Which of 13 crystals of space group C2 has a mean nearest-neighbour distance of 2.208 Å, within 0.040 Å? The mean nearest-neighbour distance is calculated with PBE+D3 in CP2K, one candidate at a time. Each candidate's mean atomic mass is known from the start and appears in the following table.

| candidate | mean atomic mass (u) |
|---|---|
| MgGeSn2N4 | 48.8 |
| Ag2P2Te5S | 94.8 |
| P4S3O3 | 26.8 |
| SiGeAs2Cl2 | 53.6 |
| Bi4S3O3 | 98.0 |
| GeSnO4 | 42.6 |
| Si3SnO8 | 27.6 |
| Cu2IN | 67.0 |
| Si3CO8 | 18.7 |
| Si3GeO8 | 23.7 |
| Zn6TeSe3S2 | 68.4 |
| TeSe2 | 95.2 |
| Zn6Te2Se3S | 76.4 |

For crystals of space group C2, previous results suggest a simple guide: where the mean atomic mass is higher, the mean nearest-neighbour distance is mostly larger as well. The candidates are picked with this in mind. We begin with P4S3O3. Its mean nearest-neighbour distance comes out as 1.816 Å. That is too low, so the next candidate has a higher mean atomic mass: SiGeAs2Cl2, with 53.6 u. It gives 2.181 Å. That is within the tolerance of the target, and this crystal is the one we wanted.